Finding a crystal with the required minimum direct gap among crystals that contain selenium

Problem: which of the 14 crystals that contain selenium has a minimum direct gap of 0.660 eV, to within 0.070 eV? The minimum direct gap is calculated with RPBE in Quantum ESPRESSO 7.5, one candidate at a time. The crystal structures had previously been relaxed with PBEsol. The candidates are listed below with their mean atomic mass, which is known beforehand.

\begin{tabular}{lr}
\hline
candidate & mean atomic mass (u) \\
\hline
Cd3Te2Se (P3m1) & 112 \\
Zn2SeS (Cm) & 60 \\
NbCu3Se4 (P-43m) & 75 \\
ZnSe (P6\_3mc) & 72 \\
Mg3Te2Se (P3m1) & 68 \\
TaCu3Se4 (P-43m) & 86 \\
PbSe (rock salt) & 143 \\
WSe3 (P4/mbm) & 105 \\
CdSe (zinc blende) & 96 \\
FePdAs2Se2 (P2\_1) & 78 \\
Mg2Hg3Se5 (Imm2) & 105 \\
ZrHfTi2Se8 (Pm) & 83 \\
Zn3CdSe4 (P-43m) & 78 \\
Zn3HgSeS3 (P3m1) & 71 \\
\hline
\end{tabular}

Among crystals that contain selenium, a higher mean atomic mass has mostly gone with a smaller minimum direct gap in earlier results, and we use this to choose.

The calculation for Mg3Te2Se, taken first, gives 2.055 eV. Too high, so Cd3Te2Se is tried next, with its higher mean atomic mass of 112 u. Result: 0.499 eV. The result is too low, so a crystal with a lower mean atomic mass comes next: WSe3, with a mean atomic mass of 105 u. It gives 0.703 eV. That matches the target within the tolerance, and the search is complete after three runs.